**Determination of the thickness of a hydrogen-capped film with (110) faces that sets the ionisation energy of SiGe (zinc blende)**

Question: at which thickness of a hydrogen-capped film with (110) faces does the ionisation energy of SiGe (zinc blende) reach 4.55 eV, within 0.03 eV? Calculations with PBE in SIESTA 5.4.2 are used to answer it. All calculations start from structures relaxed earlier with PBEsol. The available settings are restricted to 3.9, 7.8, 11.7 and 15.7 Å.

Run 1 is made at 15.7 Å. Result: 4.41 eV. The first run used the outermost setting and gave a value that is too low. Only settings on one side remain, so the next run uses 7.8 Å. It gives 4.55 eV. That lies within the tolerance, so no further run is needed. Total: two runs.